The minimum direct gap of MgGeN2 (P2_1/c) depends on the biaxial strain in the (010) plane. We seek the setting that gives 2.46 eV, within 0.01 eV, using calculations with PBEsol in VASP 6.6.1. The search is restricted to the settings at which runs can be performed, namely -2, -1, 0, +1 and +2 %.

The calculation at 0 %, our starting point, gives 2.41 eV.
The result lies below the target. To learn in which direction to move, we make a second run at -2 % and obtain 2.49 eV.
Drawing a straight line through the two most recent points, we expect the target at roughly -1.2 %. The closest setting we can use is -1 %. It gives 2.46 eV.
This agrees with the target within the tolerance, and the search concludes.